## Tuning the mean nearest-neighbour distance of InHO2 (Pmn2_1) by biaxial strain in the (001) plane

Goal: a mean nearest-neighbour distance of 1.436 Å (within 0.001 Å) for InHO2 (Pmn2_1), reached by changing the biaxial strain in the (001) plane. Calculations were done with PBE in SIESTA 5.4.2. The possible settings were -3.6, -2.4, -1.2 and 0 %, and runs were restricted to these.

At 0 %, the first calculation gave 1.447 Å. Because stretching a crystal usually moves its atoms apart and the last result was too high, the next setting followed directly: -2.4 %. Its run gave 1.437 Å. This was close enough to 1.436 Å, which ended the search after two runs.